For CdAs2 (I4_122), the biaxial strain in the (001) plane is varied until the density comes within 0.01 g/cm³ of 5.77 g/cm³, with each setting calculated in VASP at the r2SCAN level. Only the settings -1, 0, +1 and +2 % are available for runs.

The search is started at 0 %, where 5.70 g/cm³ is found. So far the result is too low. It is known that stretching a crystal usually lowers its density. The search is therefore moved to -1 %, and 5.77 g/cm³ is obtained. This is within the tolerance around the target of 5.77 g/cm³, and the search is ended after two runs.